Here I try to find, out of 8 crystals of space group C2/m, one whose volume per atom is 13.3 Å³ within 0.4 Å³. Each candidate is calculated separately with PBEsol in Quantum ESPRESSO 7.5. The table gives the known mean atomic mass of each candidate.

```
candidate,mean atomic mass (u)
WMoSi4,65
LiCuAgSe2,67
Sr6ZnRu2O12,47
CdPb3Te4,156
Si5Pb,58
AgNbO3,50
YSc2InN4,44
ZrTa2CrW2,145
```

I chose candidates with this in mind: among crystals of space group C2/m, earlier results show that the volume per atom is mostly larger where the mean atomic mass is higher.

1. The first candidate is LiCuAgSe2, with a volume per atom of 20.9 Å³.
2. Since the value is above the target, I choose YSc2InN4, whose mean atomic mass is lower at 44 u. Its result is 12.3 Å³.
3. A straight line through the last two results puts the target at a mean atomic mass of about 47 u. Of the remaining candidates, Sr6ZnRu2O12 comes nearest (47 u), and it gives 13.5 Å³.

This crystal meets the target of 13.3 Å³, which ends the search.